Which of the crystals of space group R3m that contain phosphorus reaches the wanted lattice parameter a

The search covers 11 crystals of space group R3m that contain phosphorus and looks for a lattice parameter a of 4.31 Å, allowing 0.03 Å. Candidates are calculated singly with MACE-MPA-0+D3(BJ), using MACE. Each candidate's mean atomic mass is already known and serves as a guide. The values are listed below.

```
candidate    mean atomic mass (u)
Al2AsP                      39.96
In2AsP                      83.88
In4AsP3                     78.39
Al2PN                       24.74
In5SbAs2P2                  90.77
AlInSbP                     73.63
Al3In2As3P2                 59.73
Ga2In3As3P2                 77.06
GaInP2                      61.62
Al3GaAsP3                   39.81
Ga2PN                       46.11
```

The choice is guided by earlier results for crystals of space group R3m that contain phosphorus, where the lattice parameter a is mostly larger when the mean atomic mass is higher. The search starts with In4AsP3, and the calculation gives 4.22 Å. The result falls short of the target, so the search moves to In2AsP, whose mean atomic mass of 83.88 u is higher. It gives 4.26 Å. The linear estimate from the last two results is a mean atomic mass of about 90.74 u. Among those left, In5SbAs2P2 lies closest (90.77 u) and gives 4.32 Å. The result matches the target of 4.31 Å within the tolerance, so the search stops with this crystal.